To find an effective electron mass of 0.357 mₑ, within 0.010 mₑ, among 10 crystals that contain magnesium, I ran revTPSS calculations in VASP 6.6.1 for one candidate after another. These values refer to structures relaxed beforehand with r2SCAN. For each candidate, the band gap from earlier calculations is as follows.

```
candidate       structure  band gap (eV)
MgZn3Si2Ge2O12         P1          3.055
Mg2Zn3O5             Imm2          1.550
CaMgS2             P4/mmm          2.423
Mg4Hg2Te4SeS           C2          1.143
Mg4As2Se            P-6m2          0.775
MgZnSn2O6              R3          1.926
Mg2ZnCdO4            R-3m          1.820
MgSnO2               Pmmn          1.690
Mg5Zn3Se4S4            Cm          2.121
Mg2SiGeO6              Cc          3.572
```

For crystals that contain magnesium, previous results indicate that the band gap and the effective electron mass tend to rise together: where the band gap is larger, the effective electron mass is mostly larger as well. This informs the order of candidates.

The first candidate is Mg5Zn3Se4S4, with a calculated effective electron mass of 0.203 mₑ. That is too low, so the next candidate should have a larger band gap: MgZn3Si2Ge2O12, at 3.055 eV. It gave 0.354 mₑ. This is the crystal in question, and the search ends after two runs.